The aim is to find the biaxial strain in the (0001) plane at which Cr4AlSnC2 (P-6m2) has a volume per atom of 11.67 Å³ to within 0.03 Å³, using PET-OMat-S in UPET 0.3.1. Calculations can only be run at the following settings: -2.4, -1.2, 0 and +1.2 %.

The run at −1.2 % comes out at 11.86 Å³. The current value is too high. As stretching a crystal usually gives it more volume, −2.4 % is the sensible next step, and it gives 11.68 Å³. This is close enough to 11.67 Å³, and the search ends after two runs.